Finding the strain along [001] under uniaxial stress that gives Cd4Pb4SeS7 (Cm) the right volume per atom

To settle which strain along [001] under uniaxial stress yields a volume per atom of 28.472 Å³ for Cd4Pb4SeS7 (Cm), within 0.030 Å³, a series of PBEsol calculations was run in VASP. Because runs can only be performed at -1.2, 0, +1.2 and +2.4 %, the question comes down to choosing among these settings.

The search begins at 0 %, where the result is 28.293 Å³.
It is known that stretching a crystal usually gives it more volume. Since the value found so far is too low, the search shifts accordingly to +1.2 %, where the result is 28.473 Å³.
This is within the tolerance of the target value, so no further runs are needed.